Using PBE in CP2K 2026.2, I searched for the pressure at which Hf2Ti3SiCN3 (Imm2) has a change in volume per atom of -2.65 %, with a tolerance of 0.20 %. Only a fixed set of settings was available for the calculations, namely 1.5, 3, 4.5 and 6 GPa, so the answer has to be one of these.

The first run, at 1.5 GPa, gives -1.08 %. The first run used the setting at one end of the available range, and the value it gave was too high. This meant that only the settings on one side of it were left to try, so the next run used 3 GPa, which gave -2.08 %. The last two runs, joined by a straight line, point to about 3.9 GPa. At 4.5 GPa, the closest setting to that, the value is -3.06 %. Although -2.65 % falls between the results for the adjacent settings 3 GPa and 4.5 GPa, neither result is within the tolerance, so no suitable setting was found. The best available is 4.5 GPa, which gives -3.06 %. A linear estimate between the two places the target at about 3.9 GPa.